### The pressure needed for a set band gap of Sr2HfTiO6 (P4/mmm)

Which pressure brings the band gap of Sr2HfTiO6 (P4/mmm) to 1.885 eV within 0.005 eV? PBE runs in Quantum ESPRESSO decide it. Settings other than 0, 1.5, 3, 4.5 and 6 GPa cannot be run.

Beginning at 0 GPa: 1.859 eV. Too low at the first run, which used the outermost setting. The next run therefore uses 3 GPa and gives 1.909 eV. A straight line through the last two runs reaches the target near 1.6 GPa. The nearest available setting is 1.5 GPa, which gives 1.885 eV. The target of 1.885 eV is met within tolerance, so the search stops here.